Matching a target maximum zone-centre phonon frequency without LO shift within crystals of four elements

Which of 12 crystals of four elements reaches a maximum zone-centre phonon frequency without LO shift of 321.34 cm⁻¹ within 10.00 cm⁻¹? We answer this by calculating each candidate in turn with PBEsol in VASP.

The following table collects the volume per atom of the candidates, taken from earlier calculations.

```
candidate           volume per atom (Å³)
ZrHf2TiS8 (P-42m)                   19.3
ZnAlPS (R3m)                        19.8
KNi2Sb2P2 (Immm)                    22.1
Al3Ga2SbAs4 (R3m)                   24.1
Ga3In2As4P (R3m)                    24.3
Ba2TiSnO6 (P4/mmm)                  13.4
LiPbBO4 (I-4)                       11.7
Rb2Ca2BrCl5 (Cmmm)                  31.1
YScGaN3 (Imm2)                      11.8
Al5CuRuW (P4/mmm)                   14.0
AlIn2Sb2P (P3m1)                    29.6
Al2GaAs2P (Cm)                      22.0
```

Earlier results for crystals of four elements show that those with a larger volume per atom mostly have a lower maximum zone-centre phonon frequency without LO shift. This guides the choice of candidates. We begin with Ba2TiSnO6, which gives 674.10 cm⁻¹. Too high. The next candidate, Ga3In2As4P, has a larger volume per atom (24.3 Å³) and yields 349.79 cm⁻¹. The result exceeds the target. We therefore pick AlIn2Sb2P, whose volume per atom is larger at 29.6 Å³, and obtain 316.60 cm⁻¹. This crystal meets 321.34 cm⁻¹, and the search concludes.